Using ABINIT 10.8.3 with G0W0@PBE, we searched for the biaxial strain in the (0001) plane that brought the band gap of MoS2 (P6_3/mmc) to 1.154 eV, within a tolerance of 0.006 eV. The geometries were taken from an earlier relaxation with PBE+D3(BJ). Only the settings -1, 0, +1 and +2 % were available for the calculations.

The search began at 0 %, which gave 1.250 eV. With the value above the target and only one run available, the direction was unknown. A second run at +2 % gave 1.153 eV.

This met the target of 1.154 eV within the tolerance, completing the search after two runs. Exactly 1.154 eV would be reached at about +1.98 %, as estimated by interpolation between the runs.